### Finding a target ionisation energy among films with (11-20) faces

We search 12 films with (11-20) faces for an ionisation energy of 5.17 eV, within 0.04 eV. Each candidate is calculated in turn with r2SCAN in the unnamed code. Before these calculations, the structures were relaxed with a different method, PBE. The following table lists the band gap of the candidates. All values come from earlier calculations.

| candidate | crystal structure | film | band gap (eV) |
|---|---|---|---|
| NaLaSeO(11-20) | R3m | 8.0 Å | 2.859 |
| ZnCdTeSe(11-20) | R3m | 15.3 Å | 1.564 |
| MgZnCdO3(11-20) | P3m1 | 4.7 Å | 1.505 |
| AlGa2In2As5(11-20) | R3m | 4.2 Å | 1.942 |
| Ga2InSbAs2(11-20) | P3m1 | 8.6 Å | 1.179 |
| GeSn2Te2Se(11-20) | P3m1 | 8.7 Å | 0.897 |
| GaIn4P5(11-20) | R3m | 8.3 Å | 1.640 |
| GaInAs2(11-20) | R3m | 8.4 Å | 1.248 |
| AlGaPN(11-20) | R3m | 8.7 Å | 0.400 |
| GeSn(11-20) | R-3m | 8.8 Å, H-capped | 0.462 |
| Ga2AsN(11-20) | R3m | 5.4 Å | 0.567 |
| LiNbO3(11-20) | R3c | 5.2 Å | 3.745 |

The choice follows a trend seen in earlier results for films with (11-20) faces. Those with a larger band gap mostly have a higher ionisation energy. MgZnCdO3(11-20) is calculated first. It gives 5.56 eV. Too high. The next candidate should have a smaller band gap. GeSn2Te2Se(11-20), at 0.897 eV, gives 4.89 eV. A straight line through the last two results puts the target at a band gap of about 1.151 eV. Of the crystals left, Ga2InSbAs2(11-20) comes nearest, with 1.179 eV. It gives 5.06 eV. From the last two results, a linear estimate gives a band gap of about 1.361 eV. Among the remaining crystals, GaInAs2(11-20) is nearest, at 1.248 eV. The calculation gives 5.20 eV. This meets the target of 5.17 eV, so the search ends here.